Calculations with PBEsol in VASP, done one candidate at a time, are used to find which of 16 crystals of space group P-3m1 has an elastic constant C44 of 50.8 GPa within 4.0 GPa. The table lists the volume per atom for each candidate, known from earlier calculations.

```
candidate   volume per atom (Å³)
Bi2O3                       15.2
CaPb2P2                     26.7
LaY2N3                      15.5
Zr3C2                       15.3
Al3NiCu                     14.0
LuY2N3                      13.8
CdPb2SeS2                   24.4
CaCd2As2                    23.5
LiSbS2                      20.0
Mg3Te2Se                    23.9
GaAu2BiO4                   14.4
Sc2Ga3InN6                  10.5
AgPt                        15.6
HgPb2Te3                    31.2
LuYO3                       12.7
SrCa2Sb2                    35.2
```

In earlier results for crystals of space group P-3m1, crystals whose volume per atom is larger mostly had a lower elastic constant C44. The search follows this rule within the family. The search opens with Sc2Ga3InN6, whose elastic constant C44 comes out as 92.2 GPa. Since the result exceeds the target, LiSbS2 follows, its volume per atom being larger at 20.0 Å³. The result is 19.2 GPa. On a straight line through the previous two results, the target falls at a volume per atom of about 15.9 Å³. Next is AgPt (15.6 Å³), giving 36.8 GPa. Linear estimate: a volume per atom near 12.1 Å³. The closest remaining candidate is LuYO3, at 12.7 Å³, with a result of 93.3 GPa. Joining the two latest results by a straight line points to a volume per atom of roughly 14.9 Å³. Bi2O3, with 15.2 Å³, is nearest among those left and yields 51.2 GPa. Here the crystal that was looked for is found, and no further candidates are needed.